### Adjustment of pressure to reach a specified mean nearest-neighbour distance for HgPSe2 (R-3m)

This search addresses the pressure at which HgPSe2 (R-3m) attains a mean nearest-neighbour distance of 2.724 Å (tolerance 0.001 Å), using GPAW at the PBE level. Runs could be performed at 0, 0.5, 1 and 1.5 GPa only.

The search is started at 0 GPa, where 2.744 Å is obtained. The current value was too high. Given that pressure usually brings the atoms closer together, a run at 1 GPa was carried out, and 2.731 Å was found. The target is estimated at roughly 1.54 GPa by a straight line through the last two points. The calculation is performed at the nearest available setting, 1.5 GPa, giving 2.724 Å. The target of 2.724 Å is thus met within the tolerance, and no further runs were required.